The goal is an in-plane stress of -9.3 GPa, within 1.0 GPa, for TaNbCo6 (P-6m2), and the setting we vary is the biaxial strain in the (0001) plane. All runs use PET-MAD-S 1.6 in UPET. The calculations can only be carried out at -2.4, -1.2, +1.2 and +2.4 %, so the answer has to come from among these settings.

The search begins at -2.4 %, where the value is -13.1 GPa. Our current value is too low. Physics points the way here: more stretching needs more tensile stress. Following that, we moved to +1.2 % and obtained 5.3 GPa.

From a straight line through the previous two points, the target should lie at roughly -1.7 %. Running at the nearest setting, -1.2 %, gives -6.1 GPa. No available setting gives a result within the tolerance. The target, -9.3 GPa, falls between what -2.4 % and -1.2 % produce, and these two are neighbours in the range. Of them, -1.2 % comes closest at -6.1 GPa. Interpolating linearly between the two results puts the target at roughly -1.7 %.